This search looks for a crystal with a density of 3.66 g/cm³, within 0.30 g/cm³, among 11 crystals that contain hafnium. Each candidate in turn gets an r2SCAN calculation in GPAW. We already know the mean atomic mass of each candidate. The values follow.

```
candidate           mean atomic mass (u)
HfTi2W3N6 (P3m1)                   75.82
HfSiC2 (Pmc2_1)                    57.65
HfTiPb2O6 (R3m)                    73.68
HfSi2GeO8 (C2)                     36.27
HfMo2CN2 (P3m1)                    68.40
HfSiC2 (R3m)                       57.65
HfZn3 (Cu3Au type)                 93.66
HfGeO4 (P6_3mc)                    52.52
BaCaHf2O6 (Amm2)                   63.04
BaHf2SnO6 (Pmm2)                   70.90
Zr2HfTiSi4Ge4 (C2)                 67.64
```

Among crystals that contain hafnium, a higher mean atomic mass mostly goes with a higher density, according to earlier results. The search uses this to choose among the candidates.

We start with HfTiPb2O6, which gives 9.14 g/cm³. Too high, so we turn to HfSi2GeO8, whose mean atomic mass of 36.27 u is lower. It gives 3.68 g/cm³. This crystal is the one the search looks for, so the search ends here.